This search finds the strain along [100] under uniaxial stress that brings the volume per atom of CaMnSeS (Cm) to 21.63 Å³, with a tolerance of 0.01 Å³. All runs were done with PET-OMat-S in UPET. Only the settings -1.6, -0.8, 0, +0.8 and +1.6 % can be used here, so any value in between has to be judged from these runs.

At 0 %, the result is 21.69 Å³. At this point the result is too high. It is known that stretching a crystal usually gives it more volume. Following that, the next run uses -1.6 %, and the value there is 21.56 Å³. The last two runs suggest, by a straight line, a setting of about -0.74 %. At -0.8 %, the closest available, the result is 21.63 Å³. That meets the target within the tolerance, which ends the search after three runs.

The table below lists all runs described above, in the order in which they were made.

| strain (%) | volume per atom (Å³) |
|---|---|
| 0 | 21.69 |
| -1.6 | 21.56 |
| -0.8 | 21.63 |